# Screening crystals of three elements for a target transverse speed of sound

Which of 14 crystals of three elements has a transverse speed of sound of 4.33 km/s, within 0.10 km/s? I calculate the transverse speed of sound with r2SCAN in the unnamed code, one candidate at a time.

The table gives the volume per atom of each candidate, taken from earlier calculations.

```
candidate                   volume per atom (Å³)
Y2CuO4 (I4/mmm)                            12.28
KLuTe2 (R-3m)                              34.45
SrTiO3 (R3m)                               11.96
CeSnO4 (R-3m)                              12.20
TaMoN2 (P-6m2)                             10.45
MgCd3S4 (P-43m)                            24.67
NbMoN2 (P-6m2)                             10.46
In2SbAs (Pmm2)                             31.76
Zn2CdO3 (Cmc2_1)                           13.10
Si3Sn3N8 (Imm2)                            10.70
VMoN2 (P-6m2)                               9.30
BaTiSe3 (cubic perovskite)                 25.82
KGdTe2 (R-3m)                              36.33
Ga2In5As7 (R3m)                            26.86
```

For crystals of three elements, earlier results link a larger volume per atom to a lower value of transverse speed of sound in most cases. I pick candidates with this in mind.

For In2SbAs, the first candidate, the transverse speed of sound comes out as 2.11 km/s. Since this falls short, the next candidate should have a smaller volume per atom. I choose Zn2CdO3, at 13.10 Å³, and get 2.26 km/s. Too low, so I move to a smaller volume per atom and pick VMoN2 (9.30 Å³). The result is 5.50 km/s. Linear estimate from the last two runs: a volume per atom of about 10.67 Å³. Of those left, Si3Sn3N8 (10.70 Å³) is nearest and gives 4.40 km/s. This is the crystal I was looking for, so the search ends here.